Calculations with MACE-MPA-0 in MACE were used to find the biaxial strain in the (001) plane at which GeTe (rock salt) attains a strain normal to the plane of -0.051 %, within 0.007 %. Calculations can be performed only at the following settings: -3, -1.5, +1.5 and +3 %.

The search was begun at +3 %, where -0.072 % was obtained. Because a crystal that is stretched in a plane usually gets thinner across it, a value that is too low indicates on which side the next setting should lie. Accordingly, -1.5 % was tried, with a result of 0.051 %. The results at -1.5 % and +3 % bracket the target. At +1.5 %, between them, -0.038 % was obtained. No setting was found to meet the target. Results for +1.5 % and +3 %, which are adjacent among the available settings, enclose -0.051 %, yet both lie outside the tolerance. Linear interpolation places the target near +2.1 %. The closest result, -0.038 %, was obtained for +1.5 %.